Matching a wanted minimum direct gap within crystals that contain cadmium

r2SCAN calculations in GPAW 26.7.0, one candidate at a time, seek a minimum direct gap of 0.87 eV (within 0.06 eV) among 11 crystals that contain cadmium. The candidates, with their known mean atomic mass:

| candidate | structure | mean atomic mass (u) |
|---|---|---|
| ZnCd3SeS3 | Pm | 72.2 |
| MgCdWGeO6 | R3 | 48.9 |
| Cd3TeSeS | Imm2 | 96.0 |
| Cd2TeS | R3m | 96.1 |
| Cd5Hg3Te8 | Pm | 136.5 |
| Mg3ZnCd2Te6 | Cm | 94.1 |
| Cd6HgTe6Se | Cm | 122.8 |
| Cd4Hg2Se3S3 | P3m1 | 98.7 |
| ZnCd3Te4 | Cm | 114.1 |
| Zn2Cd3HgTe6 | Cm | 119.5 |
| Mg2In2CdSiO8 | Cm | 39.1 |

Among crystals that contain cadmium, those with a higher mean atomic mass have mostly had a smaller minimum direct gap in earlier results, and the choice of candidates follows this. First candidate: Cd6HgTe6Se, giving 0.80 eV. Too low, hence a lower mean atomic mass. Zn2Cd3HgTe6, at 119.5 u, gives 0.86 eV. The value falls inside the tolerance, so the search stops with this crystal.